The aim was to find the strain along [010] under uniaxial stress at which the electronic permittivity of ScNbN2O (Cmmm) reached 6.531, within 0.010. Calculations with PBE in VASP 6.6.1 were used to answer this. The set of settings at which runs could be made was restricted to -1, 0, +1 and +2 %.

The search began at +1 %, which gave 6.461. Being too low, the first result alone did not indicate which way to move. A second run at +2 % gave 6.407. Following a straight line through the last two points, the target was expected at about -0.3 %. The next run, at 0 %, gave 6.526. This value was accepted as within the tolerance, which ended the search.